For ZnPbSeS (P4/mmm), a volume per atom of 21.3 Å³ is targeted, with a tolerance of 0.1 Å³. The pressure is varied, and each setting is calculated with r2SCAN in GPAW 26.7.0. Runs could be carried out at 0, 2, 4 and 6 GPa and at no other setting.

A first calculation is made at 0 GPa. It yields 23.0 Å³. It is known that pressure lowers the volume per atom. With the current value too high, this fixes the side on which the next setting lies. The run at 2 GPa gave 22.3 Å³.

Following a straight line through the two latest results, the target should lie near 4.9 GPa. The run is made at 4 GPa and yields 21.8 Å³. A straight line through the last two runs reaches the target at about 6.0 GPa. The nearest available setting is 6 GPa, which gives 21.3 Å³. The target was 21.3 Å³, and this result lies within the tolerance. The search therefore ends.